## A search of crystals of space group P4/nmm for a specified density

Which of 12 crystals of space group P4/nmm has a density of 7.674 g/cm³, within 0.200 g/cm³? We calculated the density with LDA in VASP 6.6.1, one candidate at a time.

For all candidates, the mean atomic mass is known in advance, as listed below.

```
candidate  mean atomic mass (u)
LuIO                     105.96
LaCuSb2                  111.49
InBi                     161.90
BaSnF4                    55.34
LiFeP                     31.25
CaHCl                     25.51
LaN                       76.46
CaHI                      56.00
ZrSiS                     50.46
CuI                       95.22
CaHBr                     40.33
ZrGeTe                    97.15
```

Earlier results for crystals of space group P4/nmm show that those with a higher mean atomic mass mostly have a higher density. This trend was used to guide the choice among the candidates.

The search started with LuIO, whose density comes out as 8.214 g/cm³. The value lies above the target. The next candidate, CuI, has a lower mean atomic mass of 95.22 u and gives 6.491 g/cm³. Fitting a straight line to the last two points, the target corresponds to a mean atomic mass near 102.59 u. ZrGeTe, at 97.15 u, is the nearest candidate left and yields 7.808 g/cm³. This agrees with the target of 7.674 g/cm³ within the tolerance, so this crystal is the one sought, identified after three runs.